Which of the crystals that contain palladium meets a target maximum atomic spin moment

The aim is to find, among 10 crystals that contain palladium, one with a maximum atomic spin moment of 2.744 μB, give or take 0.100 μB. Candidates are calculated one by one with PBEsol in SIESTA. For every candidate, earlier calculations provide the density of states near the Fermi level, listed below.

\begin{tabular}{lr}
\hline
candidate & DOS within 0.2 eV of the Fermi level (states/eV per atom) \\
\hline
Co2Pd (CdI2 type) & 0.82 \\
MnPd2Sb (Heusler) & 0.39 \\
Ni2Pd (P6\_3/mmc) & 1.99 \\
Ni3Pd2 (C2/m) & 1.59 \\
MnCoPd3Pt3 (P-4m2) & 1.26 \\
Co6NiPd (Pm) & 1.10 \\
Mn2FePd4Pt (Pmm2) & 0.77 \\
Fe6CoNi2Pd (P4mm) & 0.89 \\
Co2PdPt (Pmmm) & 1.18 \\
MnFe3CoPd3 (P-4m2) & 0.64 \\
\hline
\end{tabular}

The choice is guided by a trend seen earlier for crystals that contain palladium: those with a higher density of states near the Fermi level tend to have a smaller maximum atomic spin moment.

Candidate one is MnPd2Sb, and it gives 4.128 μB. Too high, so the next pick has a higher density of states near the Fermi level. That is Fe6CoNi2Pd, at 0.89 states/eV per atom, and it comes out at 2.776 μB. This crystal fits the target, and the search ends here.